We search 14 crystals of space group P3m1 for a mean nearest-neighbour distance of 2.343 Å, allowing 0.020 Å. One candidate at a time is calculated with PBEsol in VASP. The table below lists the mean atomic mass of every candidate, known beforehand.

| candidate | mean atomic mass (u) |
|---|---|
| NiCu | 61.1 |
| LuAlP2 | 66.0 |
| CaMgO2 | 24.1 |
| Ti3Ta3Si2C4 | 65.9 |
| In7Pd2Sn3 | 114.4 |
| ScTaInC | 88.2 |
| Ni3Si5As | 43.5 |
| Mg2Hg2SeS3 | 78.1 |
| Ti2Co2NiSi4 | 42.7 |
| MgHg5Se3S3 | 113.4 |
| CsRbPdC2 | 69.8 |
| In3TlP4 | 84.1 |
| HfWN2 | 97.6 |
| AlGa2BN4 | 29.2 |

Guide for the search: in earlier results for crystals of space group P3m1, a higher mean atomic mass mostly came with a larger mean nearest-neighbour distance.

1. The first candidate is MgHg5Se3S3, with a mean nearest-neighbour distance of 2.562 Å.
2. The value exceeds the target. A crystal with a lower mean atomic mass is next, ScTaInC with 88.2 u, and it gives 2.410 Å.
3. Joining the last two results by a straight line gives a mean atomic mass of about 77.1 u. Among those left, Mg2Hg2SeS3, at 78.1 u, is nearest. Its result is 2.509 Å.
4. The rule of thumb fails for Mg2Hg2SeS3, whose result moved away from the target. The mean atomic mass is therefore not the only thing that counts. To bring the value down toward the target, we take NiCu, with a lower mean atomic mass of 61.1 u. Its result is 2.458 Å.
5. Too high, so we move to a lower mean atomic mass. For Ni3Si5As, with 43.5 u, the result is 2.325 Å.

The match is within the tolerance, so the search over crystals is complete.